### Selecting one of the crystals of 5 elements by its effective electron mass

We looked for a crystal with an effective electron mass of 0.613 mₑ, within 0.020 mₑ, among 8 crystals of 5 elements. Each candidate was calculated in turn with RPBE in VASP 6.6.1. The calculations started from structures that had already been relaxed with PBEsol.

Values of the band gap, known for each candidate from earlier work, are given in the table below.

| candidate | structure | band gap (eV) |
|---|---|---|
| SiGeSnPbO8 | Imm2 | 0.593 |
| TiSiGeSnO8 | Imm2 | 1.936 |
| HfSiGe4Sn2O16 | P1 | 3.222 |
| SiGeSnCO8 | Imm2 | 2.224 |
| Mg2AlInP2O10 | P2_1 | 4.036 |
| MgZn2CdGe2O8 | Imm2 | 1.415 |
| Y2ScAlIn4N8 | P3m1 | 0.950 |
| HfSiGeSnO8 | Imm2 | 2.091 |

Previous results had indicated that, among crystals of 5 elements, a larger band gap usually meant a larger effective electron mass, and candidates were chosen with this in view.

For SiGeSnCO8, the first candidate, the effective electron mass was 0.390 mₑ. The value lay below the target. The next candidate therefore had a larger band gap: HfSiGe4Sn2O16, with 3.222 eV, which gave 0.612 mₑ. The crystal examined last was accordingly the one being looked for.